Searching crystals that contain gallium for a target minimum direct gap

The aim is to find which of 14 crystals that contain gallium has a minimum direct gap of 1.630 eV to within 0.100 eV. Candidates are taken one at a time and calculated with G0W0@PBE in VASP 6.6.1. All structures used here were first relaxed with r2SCAN. The mean atomic mass is known beforehand for all candidates and is given in the following table.

```
candidate          mean atomic mass (u)
AlGa4As5 (I-4)                    68.05
Ga3AlAs4 (P-43m)                  66.98
Ga2AsP (R3m)                      61.34
GaIn3O6 (R3)                      51.02
Ga2BN3 (R3)                       32.05
Ba2TaGaO6 (Fm-3m)                 62.13
AlGaIn2P4 (Cm)                    56.28
Ga3AlN4 (P3m1)                    36.52
Al2Ga2SbP3 (Pm)                   51.01
AlGa2InSb4 (Pmm2)                 96.04
YScGa4N6 (Cm)                     41.40
GaCuSeS (Pmm2)                    61.08
Ga4InAs5 (I-4)                    76.83
ZnGa2SnN4 (Pm)                    47.45
```

In crystals that contain gallium, as earlier results show, the minimum direct gap mostly decreases as the mean atomic mass becomes higher. This served as our guide in the search.

Our first candidate, GaIn3O6, gives a minimum direct gap of 2.696 eV. Since the value is too high, the next choice is Ga2AsP, with a higher mean atomic mass of 61.34 u. Its result is 1.823 eV. A linear estimate from the last two results gives a mean atomic mass of about 63.62 u. The closest remaining candidate is Ba2TaGaO6, at 62.13 u. It gives 5.402 eV. Against expectation, Ba2TaGaO6 took us further from the target. The mean atomic mass is clearly not the only factor, so we keep searching. To bring the value down, we take AlGa2InSb4, which has a higher mean atomic mass (96.04 u). This gives 0.703 eV. The last result falls short, so we go to Ga4InAs5, where the mean atomic mass is lower (76.83 u). The calculation gives 0.959 eV. To bring the value up, we take AlGa4As5, which has a lower mean atomic mass (68.05 u). This gives 1.559 eV. This crystal therefore meets the requirement, which completes the search after six runs.